Problem: at which share of Se replaced by Te does the mean nearest-neighbour distance of ZrSeS (single layer) reach 2.6477 Å, within 0.0030 Å? I answer this with r2SCAN calculations in VASP. The settings available to me are 0, 25, 50 and 75 %, and nothing in between.

At 0 % I obtain 2.6111 Å. Starting from the extreme setting gave a value that is too low, so I move inward to 25 %. The result is 2.6251 Å. A straight line through the last two runs reaches the target at about 65 %. The nearest available setting is 75 %, which gives 2.6614 Å. I draw a straight line through the last two results. It meets the target near 56 %, so I run at 50 %, the closest setting, and get 2.6474 Å. The result lies within the tolerance, and I end the search.